## Screening crystals of space group I4/m that contain oxygen for a given Young's modulus

To find a Young's modulus of 224.02 GPa, within 7.00 GPa, among 13 crystals of space group I4/m that contain oxygen, I ran MACE-MPA-0 calculations in MACE 0.3.16 for one candidate after another.

Listed here is the formation energy of each candidate, as obtained in earlier calculations.

```
candidate  formation energy (eV/atom)
ZnCd4O5                        −1.185
Mg4CuO5                        −2.358
Ba4CaO5                        −2.633
Mg4CdO5                        −2.438
Na4RhO4                        −1.311
Na4PtO4                        −1.300
Ca4ZnO5                        −2.731
Ba4SrO5                        −2.632
Na4RuO4                        −1.388
Ba2NbSnO6                      −2.598
Ba4PbO5                        −2.304
Zr4HfO10                       −3.494
Mg4ZnO5                        −2.560
```

For crystals of space group I4/m that contain oxygen, previous results indicate that the formation energy and the Young's modulus tend to move in opposite directions: where the formation energy is higher, the Young's modulus is mostly lower. This informs the order of candidates.

1. The first candidate is Na4PtO4, with a calculated Young's modulus of 44.79 GPa.
2. That is too low, so the next candidate should have a lower formation energy: Ca4ZnO5, at −2.731 eV/atom. It gave 158.14 GPa.
3. Too low, so Zr4HfO10 was next, as its formation energy of −3.494 eV/atom is lower. The result was 229.23 GPa.

This crystal is therefore the one that was sought.